# Screening crystals that contain yttrium for a specified Young's modulus

Out of 9 crystals that contain yttrium, I looked for one with a Young's modulus of 93 GPa, within 10 GPa. Each candidate was calculated in turn using LDA in VASP. Earlier calculations give the mean nearest-neighbour distance for every candidate, as shown in the following table.

```json
[
  {"candidate": "YScGaN3", "structure": "P3m1", "mean nearest-neighbour distance (Å)": 2.2202},
  {"candidate": "YPt2", "structure": "cubic Laves", "mean nearest-neighbour distance (Å)": 2.8232},
  {"candidate": "YScAl2N4", "structure": "P2/m", "mean nearest-neighbour distance (Å)": 2.1261},
  {"candidate": "YTl", "structure": "CsCl type", "mean nearest-neighbour distance (Å)": 3.1994},
  {"candidate": "NaYS2", "structure": "R-3m", "mean nearest-neighbour distance (Å)": 2.7373},
  {"candidate": "YSc2InN4", "structure": "P4/mmm", "mean nearest-neighbour distance (Å)": 2.2538},
  {"candidate": "LuYO3", "structure": "P3m1", "mean nearest-neighbour distance (Å)": 2.2062},
  {"candidate": "La3Y", "structure": "Cu3Au type", "mean nearest-neighbour distance (Å)": 3.5568},
  {"candidate": "CsYTe2", "structure": "R-3m", "mean nearest-neighbour distance (Å)": 3.2103}
]
```

Earlier results for crystals that contain yttrium show that those with a larger mean nearest-neighbour distance mostly have a lower Young's modulus, and this was used to guide the choice of candidates. For the first candidate, YTl, the Young's modulus is 58 GPa. Since the result is too low, I moved to NaYS2, whose mean nearest-neighbour distance is smaller at 2.7373 Å, and this gives 86 GPa. The result is within the tolerance of the target, which means this is the crystal being looked for. The search took two runs.